The pressure at which WMoO6 (P4/mmm) reaches a target band gap

At which pressure does the band gap of WMoO6 (P4/mmm) come to 0.411 eV, within 0.004 eV? We determine this with LAK in VASP 6.6.1. A relaxation with PBEsol provides the crystal structures used here. Calculations are possible at 0, 5, 10 and 15 GPa and at no intermediate or further settings.

Our first run uses 0 GPa and returns 0.327 eV.

A first result below the target at the outermost setting leaves only one direction open. The search therefore turns to 10 GPa and finds 0.383 eV.

The last two runs, joined by a straight line, point to about 15.0 GPa. At 15 GPa, the nearest available setting, the result is 0.408 eV.

This is close enough to the target of 0.411 eV, which ends the search after three runs.